The biaxial strain in the (0001) plane that gives AlGaO3 (R32) a chosen density

At which biaxial strain in the (0001) plane does the density of AlGaO3 (R32) reach 5.25 g/cm³? A deviation of 0.01 g/cm³ is allowed. The runs use PBEsol in Quantum ESPRESSO 7.5. The settings at which a calculation may be performed are restricted to -2, -1, 0, +1 and +2 %.

A first calculation at -2 % gives 5.39 g/cm³. So far the result was too high. It is known that stretching a crystal usually lowers its density. That pointed to -1 % as the next setting. The run gave 5.32 g/cm³. Draw a straight line through the last two results. It meets the target near 0.0 %. The closest setting is 0 %, which gives 5.25 g/cm³. The target is met within the tolerance. That ends the search after three runs.